### Finding the pressure that gives Rh (hcp) a chosen mean nearest-neighbour distance

Calculations with PBEsol in VASP 6.6.1 are used to answer one question: at which pressure does Rh (hcp) reach a mean nearest-neighbour distance of 2.6462 Å, within 0.0008 Å? Only a fixed set of settings can be run: 0, 1.5, 3, 4.5 and 6 GPa.

We start at 0 GPa. The result is 2.6632 Å. Here the result is too high. Since pressure usually brings the atoms closer together, we can tell where to look rather than guess. The next run uses 1.5 GPa, and it yields 2.6589 Å. A straight line through the last two runs reaches the target at about 5.9 GPa. The nearest available setting is 6 GPa, which gives 2.6466 Å. The result lies within the tolerance, so no further runs are needed.